At which pressure does the volume per atom of SiC (P6_3mc) come to 10.185 Å³, to within 0.030 Å³? Calculations with PBE in GPAW are used to answer this. Calculations are available only at the following settings: 0, 4, 8 and 12 GPa.

The first run, at 12 GPa, gives 10.025 Å³. So far the result is too low. It is known that pressure lowers the volume per atom. The search therefore moves to 8 GPa, which yields 10.185 Å³. The deviation from the target is within the tolerance, and the search stops here.